This workflow searches for the biaxial strain in the (100) plane that brings the volume per atom of ZrNiSi2 (Pmn2_1) to 13.949 Å³ (tolerance 0.020 Å³). Each run is a PBEsol calculation in VASP. Calculations can be carried out only at -1.5, -0.75, 0, +0.75 and +1.5 %, so any answer is restricted to these settings.

At 0 %, the initial run yields 14.058 Å³.

Because stretching a crystal usually gives it more volume and the current value is too high, the workflow selects -1.5 % as the next setting. It returns 13.816 Å³.

A straight line through the last two runs reaches the target at about -0.68 %. The nearest available setting is -0.75 %, which gives 13.937 Å³.

This meets the target of 13.949 Å³ within the tolerance, which concludes the search.